Which of the 11 crystals of space group I4mm that contain silver has a shear modulus within 2.00 GPa of 65.56 GPa? I calculated the candidates in turn with PBEsol, using VASP. The table below gives the volume per atom of the candidates, taken from earlier calculations.

```json
[
  {"candidate": "AlCu2Ag2", "volume per atom (Å³)": 14.13},
  {"candidate": "AlNiAg", "volume per atom (Å³)": 13.56},
  {"candidate": "TiAlAg", "volume per atom (Å³)": 15.93},
  {"candidate": "Na2TlAgO2", "volume per atom (Å³)": 17.30},
  {"candidate": "HfTiAg", "volume per atom (Å³)": 18.20},
  {"candidate": "KNa2AgO2", "volume per atom (Å³)": 18.22},
  {"candidate": "AlCoAg", "volume per atom (Å³)": 13.39},
  {"candidate": "Al2NiAgRu", "volume per atom (Å³)": 13.42},
  {"candidate": "Cs2AgBiI5Br", "volume per atom (Å³)": 41.25},
  {"candidate": "Na4Ag4Te2SeS", "volume per atom (Å³)": 22.51},
  {"candidate": "Cs2InAgBrCl5", "volume per atom (Å³)": 28.72}
]
```

The choice of the next candidate is guided by earlier results for crystals of space group I4mm that contain silver, in which a larger volume per atom mostly coincided with a lower shear modulus. Starting with KNa2AgO2, the result is 7.33 GPa. That is too low, so the next candidate should have a smaller volume per atom: AlCoAg, at 13.39 Å³. It gave 64.33 GPa. The target is met by AlCoAg, with 64.33 GPa. In total, two runs were needed.